A target density among crystals that contain niobium

The task is to find, among 9 crystals that contain niobium, a crystal with a density of 6.73 g/cm³, to within 0.20 g/cm³. Each candidate is calculated separately with r2SCAN in GPAW.

The mean atomic mass is already known for every candidate. It is listed below.

```
candidate   structure  mean atomic mass (u)
NbVC2          P4/mmm                 41.97
TaNbN2           C2/m                 75.47
NbMo3N4         P-6m2                 54.60
NbAg3           Fm-3m                104.13
TaNb3VN5           Cm                 58.06
TiNbAlC         P-3m1                 44.94
Nb3Cu      Cu3Au type                 85.57
NbSe            Pm-3m                 85.94
TaNbW2C4         P2/m                 86.20
```

Earlier results for crystals that contain niobium show that those with a higher mean atomic mass mostly have a higher density. We use this to guide the choice.

Our first calculation is for Nb3Cu. The density is 8.60 g/cm³. That is too high, so next we pick a crystal with a lower mean atomic mass: TaNbN2, at 75.47 u. It gives 11.63 g/cm³. For TaNbN2 the value went the wrong way, although the rule of thumb said otherwise. The mean atomic mass alone does not decide the outcome, and we continue. We are above the target, so the next crystal should have a lower mean atomic mass. NbVC2 fits, with 41.97 u, and gives 6.82 g/cm³. This crystal meets the target of 6.73 g/cm³. The search took three runs.